Which biaxial strain in the (0001) plane gives CdPb3Se3S (R3m) a strain normal to the plane of -2.4 %, within 0.2 %? This is determined with PBEsol in VASP. No settings other than -2, -1, +1 and +2 % are available for runs.

At -2 % the result is 2.2 %. The current value is too high. It is known that a crystal that is stretched in a plane usually gets thinner across it. The next setting is therefore +1 %, giving -1.1 %.

A linear estimate through the last two results gives about +2.2 %. Nearest available is +2 %: -2.3 %. This is within the tolerance. The search is complete after three runs.